Search among crystals that contain bismuth for a given volume per atom

Target: a volume per atom of 29.02 Å³, within 0.20 Å³, among 11 crystals that contain bismuth. Candidates are run one by one with PBE+D3(BJ) in VASP. Each candidate's mean atomic mass is known beforehand, as listed below.

| candidate | structure | mean atomic mass (u) |
|---|---|---|
| Bi3SbTe3S3 | Cm | 122.8 |
| TlBi | P4/mmm | 206.7 |
| Bi4Sb2Te5Se | P3m1 | 149.7 |
| ScCuBi2Se5 | P3m1 | 102.4 |
| BiAs3Te5Se | Cm | 115.1 |
| Bi4TeSe5 | C2/m | 135.8 |
| Bi2S2ICl | Pmn2_1 | 107.4 |
| AlBiO3 | R-3 | 56.8 |
| Bi4Se3 | R-3m | 153.3 |
| Bi4Se3S3 | P2/m | 116.9 |
| BiSbSe2Cl2 | P2_1/m | 93.3 |

Earlier results show a pattern for crystals that contain bismuth. Those with a higher mean atomic mass mostly also have a larger volume per atom, which guides the next pick.

The search starts with TlBi, which gives 30.55 Å³. Too high, so next is Bi4Se3, with its lower mean atomic mass (153.3 u). It comes out at 29.80 Å³. Joining the last two results by a straight line points to a mean atomic mass of about 97.8 u. Among the rest, BiSbSe2Cl2, at 93.3 u, is closest. Its result is 27.10 Å³. A linear estimate gives a mean atomic mass of about 136.0 u. The closest remaining candidate is Bi4TeSe5, at 135.8 u, with 29.11 Å³. The match to 29.02 Å³ identifies this crystal as the one sought. Four runs were made in all.